## Searching over the biaxial strain in the (0001) plane for a wanted band gap of Si6SnC7 (R3m)

Our goal is a band gap of 1.120 eV for Si6SnC7 (R3m), within 0.030 eV, and the setting we can change is the biaxial strain in the (0001) plane. We find it by running r2SCAN calculations in VASP 6.6.1. It helps to know from the start that runs are possible only at -2, -1, 0, +1 and +2 % and at no setting in between.

We begin at 0 %. This first run gives 0.978 eV.

So far the value is too low. To learn which way to move, we need a second point, and we take it at +1 %. The result is 1.100 eV.

This is within the tolerance, so we stop. In total the search needed two runs.